Calculations with VASP at the PBE level were used to find the share of In replaced by Al for which the volume per atom of InSb (zinc blende) lies within 0.300 Å³ of 30.125 Å³. Only a fixed set of settings could be run, namely 0, 25, 50, 75 and 100 %.

At 25 %, the first calculation yielded 34.847 Å³. The result lay above the target, and with only one run the direction was unclear. A run at 50 % gave 33.149 Å³.

A straight line through the last two runs reaches the target at about 95 %. The nearest available setting is 100 %, and it gave 30.257 Å³. The result meets the target of 30.125 Å³ within the tolerance, which ended the search after three runs.

All of the calculations discussed above are summarised in the following table in order of execution.

| share replaced (%) | volume per atom (Å³) |
|---|---|
| 25 | 34.847 |
| 50 | 33.149 |
| 100 | 30.257 |